This search covers 15 crystals of three elements. The goal is a minimum direct gap of 2.08 eV, within 0.10 eV. Each candidate is calculated in turn with PBEsol+D3(BJ) in the unnamed plane-wave code.

Previously calculated values of the mean nearest-neighbour distance are shown below. Each row is one candidate.

```
candidate                  mean nearest-neighbour distance (Å)
Mg2SiO4 (spinel)                                          1.77
Sn2CO6 (C222)                                             1.63
AlCuO2 (P6_3/mmc)                                         1.86
Mg2ZnO3 (P-3m1)                                           2.09
Mg2TiO4 (spinel)                                          1.90
Sb2Te2S (R3m)                                             2.87
W2SeS3 (C2/m)                                             2.41
ScGaO3 (R32)                                              1.98
Mg2SnO4 (spinel)                                          1.99
AlAgO2 (P6_3/mmc)                                         1.95
AlAuS2 (P6_3/mmc)                                         2.30
Mg2Al2Se5 (P-3m1)                                         2.44
AlCuS2 (P6_3/mmc)                                         2.17
SrSnO3 (cubic perovskite)                                 2.18
KNbO3 (P4mm)                                              2.09
```

For crystals of three elements, earlier data link mean nearest-neighbour distance and minimum direct gap in opposite directions. A larger mean nearest-neighbour distance mostly comes with a smaller minimum direct gap. The search follows this link.

The search starts with Mg2Al2Se5. The result is 1.34 eV. This is too low. So a crystal with a smaller mean nearest-neighbour distance is next: AlAuS2, with 2.30 Å. It gives 1.59 eV. A straight line through the last two results puts the target at a mean nearest-neighbour distance of about 2.03 Å. Of the crystals left, Mg2SnO4 comes nearest, with 1.99 Å. It gives 2.10 eV. The value for Mg2SnO4, 2.10 eV, is within the tolerance. The search is complete.